Runs with r2SCAN+D3(BJ) in VASP 6.6.1 are used to find the share of Ge replaced by Sn at which the lattice parameter b of GeSeS (Pc) equals 8.348 Å within 0.030 Å. Calculations are available only at the following settings: 0, 25, 50, 75 and 100 %.

The search begins at 75 %, with a result of 8.820 Å.

This is too high, and one run does not show which way to go. A second run at 25 % gives 8.566 Å.

The last step did not go far enough. At 0 % the result is 8.329 Å.

The result is close enough to the target of 8.348 Å, and the search stops here.